# Setting the biaxial strain in the (010) plane to reach a wanted minimum direct gap for MgGeN2 (P2_1/c)

We want the biaxial strain in the (010) plane that brings the minimum direct gap of MgGeN2 (P2_1/c) to 2.225 eV, with a tolerance of 0.010 eV. To find it, we run calculations with PBE in SIESTA at several settings. The available settings are limited to -2, -1, 0, +1 and +2 %.

Our first try is at 0 %, and it comes out at 2.130 eV. We are below the target and need a second point to find the direction. At +2 %, the result is 1.984 eV.

A straight line through the last two runs reaches the target at about -1.3 %. The nearest available setting is -1 %, and it gives 2.187 eV. Using a linear estimate through the last two points gives about -1.6 %. The nearest setting is -2 %, and there the value is 2.230 eV. The result falls within the tolerance, so the search is finished after four runs.